Finding the biaxial strain in the (111) plane that gives AlFe3 (Fm-3m) a chosen maximum atomic spin moment

Here the task is to find the biaxial strain in the (111) plane that brings the maximum atomic spin moment of AlFe3 (Fm-3m) to 2.35 μB, with a tolerance of 0.01 μB. The runs are done with PBEsol in VASP. Runs are possible at -2, -1, 0, +1 and +2 %, and at no other settings.

At 0 % I obtain 2.31 μB. Too low, then. I do not yet know which way to move, so I try -1 %, which gives 2.27 μB. If the value changed linearly, the target would be reached at about +1.0 %. The closest available setting is +1 %. It gives 2.33 μB. A straight line through the last two runs reaches the target at about +1.7 %. The nearest setting available is +2 %, which gives 2.35 μB. The result lies within the tolerance of the target, so I am done after four runs.